### A search over crystals of space group Pmm2 for a set minimum direct gap

The task is to find, among 13 crystals of space group Pmm2, a crystal whose minimum direct gap is 2.014 eV. A deviation of 0.090 eV is allowed. The calculations use PW91 in SIESTA, one crystal after another.

Start with what is known. Earlier calculations give the following volumes per atom for the candidates.

<table>
<tr><th>candidate</th><th>volume per atom (Å³)</th></tr>
<tr><td>BaZr2SnO6</td><td>15.040</td></tr>
<tr><td>ZrTi2SnO8</td><td>11.009</td></tr>
<tr><td>LiHf2InO6</td><td>14.619</td></tr>
<tr><td>SrSnS2</td><td>26.767</td></tr>
<tr><td>SrHgPI</td><td>34.517</td></tr>
<tr><td>SrHfTiPbO6</td><td>13.592</td></tr>
<tr><td>Cd4PTe2Br</td><td>33.746</td></tr>
<tr><td>LiHf2AlO6</td><td>12.905</td></tr>
<tr><td>SrHfTiSnO6</td><td>13.669</td></tr>
<tr><td>Sr2TiSnO6</td><td>13.264</td></tr>
<tr><td>Sr2NbBiO6</td><td>17.565</td></tr>
<tr><td>BaSrHfTiO6</td><td>13.706</td></tr>
<tr><td>LiHf2GaO6</td><td>13.851</td></tr>
</table>

To choose, we look at earlier results for crystals of space group Pmm2. There, a smaller minimum direct gap mostly goes with a larger volume per atom.

For LiHf2InO6, the first candidate, we get 2.151 eV. Too high. We move to a larger volume per atom and choose Sr2NbBiO6 (17.565 Å³). This gives 2.050 eV. This is the crystal sought. We found it after two runs.